Among 11 films that contain niobium, one with a density of states near the Fermi level of 0.287 states/eV per atom (tolerance 0.040 states/eV per atom) is sought. The density of states near the Fermi level is calculated candidate by candidate using PBEsol in VASP 6.6.1. For reference, the table below lists the mean nearest-neighbour distance of every candidate from previous calculations.

```
candidate       crystal structure                     film  mean nearest-neighbour distance (Å)
NbPdSi(001)                  Pnma                   14.8 Å                               2.4987
Nb2SnS(010)                  Imm2                    3.5 Å                               2.5352
Hf3Ti2Nb4(100)                  –   7 Å, Nb at the surface                               2.7570
NbWSi4(100)                     –   8 Å, Si at the surface                               2.5487
Nb2Sn3O10(001)                  –   8 Å, Nb at the surface                               1.9616
TiNbAl2Ru(110)               I4mm                    4.3 Å                               2.5602
NbMo(100)                    Cmmm                    4.8 Å                               2.6482
TiNbN2(10-10)               P-3m1                    7.6 Å                               2.0831
NbAl2(001)                      –  12 Å, Nb at the surface                               2.8101
Nb3MoCN2(100)                I4mm                   10.9 Å                               2.0936
NbAl2WSi2(100)                  –   8 Å, Al at the surface                               2.6084
```

Earlier results for films that contain niobium show that those with a larger mean nearest-neighbour distance mostly have a higher density of states near the Fermi level, which guides the choice of candidate.

The search starts with NbAl2WSi2(100), which gives 0.495 states/eV per atom. Too high, so NbPdSi(001) is chosen next for its smaller mean nearest-neighbour distance of 2.4987 Å. Its result is 0.669 states/eV per atom. Against expectation, the value for NbPdSi(001) is further from the target, so the mean nearest-neighbour distance is only part of the picture. As the result is too high, the search moves to a smaller mean nearest-neighbour distance, choosing Nb3MoCN2(100) (2.0936 Å). This gives 0.568 states/eV per atom. This is too high, so a crystal with a smaller mean nearest-neighbour distance is tried next: Nb2Sn3O10(001), whose mean nearest-neighbour distance is 1.9616 Å. It gives 0.276 states/eV per atom. That matches the target of 0.287 states/eV per atom, and the search stops after four runs.